Finding the strain along [0001] under uniaxial stress that gives AlN (P6_3/mmc) a chosen transverse strain

For AlN (P6_3/mmc), we look for the strain along [0001] under uniaxial stress that gives a transverse strain of -0.331 %, to within 0.060 %. Each run is a PBE calculation in Quantum ESPRESSO. The choice is restricted to -2.4, -1.2, +1.2 and +2.4 %, since these are the only settings at which a run can be made.

At -2.4 %, the starting point, the result is 0.642 %. So far the value is too high. Physics gives a clear hint here: a crystal that is stretched in one direction usually shrinks across it. Following that hint, we move to -1.2 % and obtain 0.311 %. A straight line through the last two runs reaches the target at about +1.1 %. The nearest setting available is +1.2 %, which gives -0.291 %. This result lies within the tolerance, which completes the search.